For V2Al (P4_2/mnm), we searched for the biaxial strain in the (001) plane at which the mean nearest-neighbour distance equals 2.4621 Å to within 0.0008 Å, using PBE as implemented in the unnamed plane-wave code. Only the settings -3.6, -2.4, -1.2 and 0 % are accessible in these calculations.

Starting at 0 %, we obtain 2.4783 Å. At this point the value is too high. It is known that stretching a crystal usually moves its atoms apart. Following this, we chose -2.4 %, which gives 2.4700 Å. The last step helped but was not large enough. A run further on, at -3.6 %, gives 2.4623 Å. This is within the tolerance, so the search is complete.

To make the procedure easier to follow, the runs described above are listed here in the order they were made.

<table>
<tr><th>strain (%)</th><th>mean nearest-neighbour distance (Å)</th></tr>
<tr><td>0</td><td>2.4783</td></tr>
<tr><td>-2.4</td><td>2.4700</td></tr>
<tr><td>-3.6</td><td>2.4623</td></tr>
</table>